## Which of the crystals that contain aluminium has the wanted formation energy

Our goal is a crystal with a formation energy of -1.4725 eV/atom, allowing 0.0700 eV/atom either way. There are 15 crystals that contain aluminium to choose from, and each calculation, done with MACE-MPA-0 in MACE, covers one of them.

Earlier calculations give the mean nearest-neighbour distance for each candidate, as listed here.

```
candidate     structure  mean nearest-neighbour distance (Å)
AlB3Sb2N2          P3m1                                 1.80
YSc3Al3N7          I4mm                                 2.06
AlGa4N5             I-4                                 1.93
Ti4Al2PC          P-3m1                                 2.39
AlCu2AgTe4        I-42m                                 2.62
Al3Cu            I4/mmm                                 2.76
Mg2AlInP2O10       P2_1                                 1.68
Al2NiRu            P4mm                                 2.54
AlBSb2            P-4m2                                 2.42
Al5As2P3            R3m                                 2.40
Nb2AlCo           F-43m                                 2.72
Al2GaInSbAs3         Cm                                 2.52
AlBi3O6            Imm2                                 2.09
BaZrAl4Ge4         P2/m                                 2.63
AlNiBN           P4/nmm                                 1.69
```

Among crystals that contain aluminium, a larger mean nearest-neighbour distance has mostly gone with a higher formation energy in earlier results, which tells us where to look.

Starting with Ti4Al2PC, we get -0.6788 eV/atom. That's above the target. Next is YSc3Al3N7, whose mean nearest-neighbour distance is smaller at 2.06 Å, and it gives -1.4664 eV/atom. The result is close enough, so the search can stop here with this crystal.